# Selecting among crystals that contain silicon by Young's modulus

The aim is to find, among 12 crystals that contain silicon, one whose Young's modulus equals 76.34 GPa within 10.00 GPa. Candidates are calculated one at a time with PET-OMAD-S, using UPET 0.3.1. The volume per atom of each candidate is known from earlier calculations and is listed below.

```
candidate    structure  volume per atom (Å³)
Si4SnC5             Cm                  11.3
Hf2TaNbSi4        Pmmm                  16.3
Ba2Si             Pnma                  36.2
Si2GeSn         P4/mmm                  19.6
ZnCuAgSiSe4        I-4                  22.1
Pd3PtSiGe3        Imm2                  15.1
TaMoSi2Ge2          Cm                  14.6
CdSiAs2          I-42d                  23.7
ZrHfSiGe            Pm                  17.6
In2Si2O7          C2/m                  12.1
Si3Ge3N8          R-3m                   9.1
Hf2SiC            R-3m                  15.3
```

Earlier results for crystals that contain silicon link a larger volume per atom to a lower Young's modulus in most cases, and the candidates are chosen accordingly.

1. As the first candidate, Si4SnC5 has a Young's modulus of 345.24 GPa.
2. Since the result exceeds the target, the next candidate has a larger volume per atom. This is CdSiAs2 (23.7 Å³), which gives 80.81 GPa.

It is the crystal that was looked for, and the search ends here.